**Finding the strain along [110] under uniaxial stress at which CeCdCuO4 (I4mm) reaches a wanted volume per atom**

Using SevenNet 0.13.0 with SevenNet-0, we search for the strain along [110] under uniaxial stress at which the volume per atom of CeCdCuO4 (I4mm) equals 12.88 Å³, allowing 0.01 Å³. Runs can be performed at 0, +0.5, +1 and +1.5 %, but not at any intermediate setting.

Starting at +1 %, we obtain 12.91 Å³. The value we have is too high, and stretching a crystal usually gives it more volume. This places the next run at +0.5 %, which returns 12.88 Å³. This lies within the tolerance, which completes the search.